The question addressed here is the strain along [1-100] under uniaxial stress needed for the mean nearest-neighbour distance of CdS (wurtzite) to reach 2.5415 Å within 0.0004 Å. It is answered by r2SCAN calculations run in the unnamed plane-wave code. Calculations are available only at -2.25, -1.5, -0.75 and 0 %.

Beginning at 0 %, the calculation returns 2.5443 Å. So far the value is too high. It is known that stretching a crystal usually moves its atoms apart. The next run accordingly used -0.75 % and obtained 2.5413 Å. The value falls within the tolerance, which ends the search after two runs.